# TlPbI2Br (Pmmm): finding the pressure that gives the wanted minimum direct gap

I wanted the pressure at which TlPbI2Br (Pmmm) has a minimum direct gap of 1.201 eV, to within 0.008 eV. To find it, I ran PBEsol in VASP. The only settings available for runs are 0, 0.5, 1, 1.5 and 2 GPa.

At 0 GPa the result is 1.225 eV. Since the starting setting was already an extreme one and the result was too high, I could only move in one direction. The next run, with 0.5 GPa, gives 1.184 eV. The search ends without a match. The target of 1.201 eV lies between the results for 0 GPa and 0.5 GPa, which are neighbouring settings, but neither is within the tolerance. The closest is 0.5 GPa, with 1.184 eV. A straight line between the two results reaches the target at about 0.29 GPa.